## Search over biaxial strain in the (001) plane for a given density of NaSmS2 (P4/mmm)

The runs below seek the biaxial strain in the (001) plane at which NaSmS2 (P4/mmm) has a density of 4.28 g/cm³, within 0.01 g/cm³. All of them were carried out with PBE in VASP 6.6.1. Because runs are possible only at -2.4, -1.6, -0.8 and 0 %, any setting outside this list lies beyond what the data set can address.

A first calculation at 0 % returns 4.22 g/cm³.

The value so far was too low, and since stretching a crystal usually lowers its density, the search moved to -0.8 %, which gave 4.28 g/cm³.

This is within the tolerance of the target, so the search ended here after two runs.